**A search by maximum zone-centre phonon frequency without LO shift among crystals that contain arsenic**

Which of these 15 crystals that contain arsenic has a maximum zone-centre phonon frequency without LO shift of 344.29 cm⁻¹, within 20.00 cm⁻¹? Each candidate is calculated in turn, with PBEsol in VASP. Earlier calculations give the bulk modulus of each candidate:

```json
[
  {"candidate": "Ga3InAs2N2 (P3m1)", "bulk modulus (GPa)": 87},
  {"candidate": "GaSb2AsP2 (Imm2)", "bulk modulus (GPa)": 59},
  {"candidate": "AlGa2InAs4 (P-42m)", "bulk modulus (GPa)": 66},
  {"candidate": "Al2GaAsP2 (I-4m2)", "bulk modulus (GPa)": 81},
  {"candidate": "Al6Sb2AsP3 (P3m1)", "bulk modulus (GPa)": 70},
  {"candidate": "Al2GaAs2N (I-4m2)", "bulk modulus (GPa)": 94},
  {"candidate": "ZnCdAsI (R3m)", "bulk modulus (GPa)": 29},
  {"candidate": "Ga4SbAs2P (Pm)", "bulk modulus (GPa)": 67},
  {"candidate": "Ca4As2O (I4/mmm)", "bulk modulus (GPa)": 62},
  {"candidate": "CaAlAs (P3m1)", "bulk modulus (GPa)": 49},
  {"candidate": "AlBAsN (Pmm2)", "bulk modulus (GPa)": 141},
  {"candidate": "GaIn2As3 (P-3m1)", "bulk modulus (GPa)": 75},
  {"candidate": "B2SbAs (R3m)", "bulk modulus (GPa)": 119},
  {"candidate": "Ga4SbAs3 (Pmm2)", "bulk modulus (GPa)": 63},
  {"candidate": "Al3Ga3AsN5 (P3m1)", "bulk modulus (GPa)": 146}
]
```

Earlier data on crystals that contain arsenic help here. Those with a higher bulk modulus tend to have a higher maximum zone-centre phonon frequency without LO shift. So the bulk modulus points to the next candidate. Start with Al2GaAsP2. Result: 437.28 cm⁻¹. Too high. Next comes a crystal with a lower bulk modulus, AlGa2InAs4 (66 GPa). Result: 348.24 cm⁻¹. That is close enough to 344.29 cm⁻¹. This crystal is the answer.